## The volume per atom of crystals that contain indium: finding a suitable crystal

Our task is to find, among 10 crystals that contain indium, a crystal whose volume per atom equals 14.2 Å³ within 0.6 Å³. Calculations with SCAN in VASP 6.6.1 are carried out for one candidate at a time.

The known values of the mean atomic mass for the candidates are given in the following table.

```json
[
  {"candidate": "ScInO3 (Pna2_1)", "mean atomic mass (u)": 41.6},
  {"candidate": "Ti4InGeC2 (P-6m2)", "mean atomic mass (u)": 50.4},
  {"candidate": "InTe (rock salt)", "mean atomic mass (u)": 121.2},
  {"candidate": "InNiSb (half-Heusler)", "mean atomic mass (u)": 98.4},
  {"candidate": "AlIn3N4 (P3m1)", "mean atomic mass (u)": 53.4},
  {"candidate": "Ga2In2As3P (P3m1)", "mean atomic mass (u)": 78.1},
  {"candidate": "GaIn5As5N (Cm)", "mean atomic mass (u)": 86.0},
  {"candidate": "NaInO2 (P6_3/mmc)", "mean atomic mass (u)": 42.5},
  {"candidate": "YScInN3 (I4mm)", "mean atomic mass (u)": 48.5},
  {"candidate": "In2AsP (Pmn2_1)", "mean atomic mass (u)": 83.9}
]
```

Since earlier results for crystals that contain indium show that a higher mean atomic mass mostly accompanies a larger volume per atom, we let the mean atomic mass guide the choice.

1. The first calculation, for YScInN3, yields a volume per atom of 13.0 Å³.
2. As the result is too low, we proceed to AlIn3N4, whose mean atomic mass of 53.4 u is higher. The calculation gives 14.2 Å³.

The result matches the target of 14.2 Å³ within the tolerance, so this is the crystal we were looking for.